Locating the pressure at which ZrHfGe2O8 (I-4) attains a given density

A series of PBE calculations in VASP was undertaken to establish the pressure at which the density of ZrHfGe2O8 (I-4) lies within 0.020 g/cm³ of 7.213 g/cm³. It should be noted that results can be obtained only at 0, 2.5, 5 and 10 GPa.

The initial run was made at 0 GPa and produced 7.054 g/cm³. It is established that pressure raises the density. Given that the value so far is too low, the next setting to examine is 2.5 GPa, and its result is 7.139 g/cm³. On a straight-line estimate through the last two results, the target lies at about 4.7 GPa. The next run was therefore made at 5 GPa, the nearest possible setting, and gave 7.219 g/cm³. This value agrees with the target of 7.213 g/cm³ within the tolerance, and the search ends here.